### Finding the biaxial strain in the (001) plane that gives Si3Ge5 (Cm) the wanted volume per atom

Our goal here: a volume per atom of 22.33 Å³ for Si3Ge5 (Cm), within 0.04 Å³, by choosing the right biaxial strain in the (001) plane. All runs are done with PET-MAD-S 1.6 in UPET 0.3.1. The settings we are able to run are 0, +1, +2 and +3 %, and no others.

At 0 %, our first calculation gives 21.75 Å³. We know that stretching a crystal usually gives it more volume. With the current value too low, that points towards +1 %, and the run there gives 22.05 Å³.

Fitting a straight line to the last two points gives about +1.9 %. The closest setting we can use is +2 %, with a result of 22.34 Å³. That is close enough to 22.33 Å³, and the search ends after three runs.